## Volume per atom and the pressure of PbO (rock salt)

Task: find the volume per atom at which PbO (rock salt) has a pressure of 1.3 GPa (tolerance 0.5 GPa). Method: PBE, in VASP. Restriction: the setting is limited to 17.709, 18.236, 18.239 and 22.725 Å³.

Run 1 (18.236 Å³): 0.0 GPa.
Result so far: too low. Known relation: a smaller volume means a higher pressure. Next setting accordingly: 17.709 Å³. Value: 2.5 GPa.
The available settings do not reach 1.3 GPa within the tolerance. The bracketing neighbours are 17.709 Å³ and 18.236 Å³, and the closer of the two is 17.709 Å³, with 2.5 GPa. Joining the two results by a straight line, the target corresponds to about 17.962 Å³.